We look for a crystal with a shear modulus of 64 GPa, give or take 1 GPa, among 9 elemental crystals. The shear modulus is computed for one candidate after another, with PBE+D3 in CP2K 2026.2.

Below is the volume per atom of each candidate, as found in earlier calculations.

```
candidate	structure	volume per atom (Å³)
Se	P3_121	25.7
Cu	fcc	11.5
Sn	I4/mmm	27.8
Al	fcc	16.0
Te	P4/mmm	32.1
As	C2/m	20.1
In	I4/mmm	26.7
As	Pm-3m	20.2
Ge	diamond	23.7
```

Among elemental crystals, a larger volume per atom has mostly gone with a lower shear modulus in earlier results. We use that to guide the choice.

We start with Te, which gives a shear modulus of 10 GPa. Too low a value calls for a smaller volume per atom. The candidate Al, with 16.0 Å³, is calculated next and gives 37 GPa. That is too low, so a crystal with a smaller volume per atom is next: Cu, whose volume per atom is 11.5 Å³. It gives 64 GPa. That fits the target of 64 GPa, so this crystal is the answer.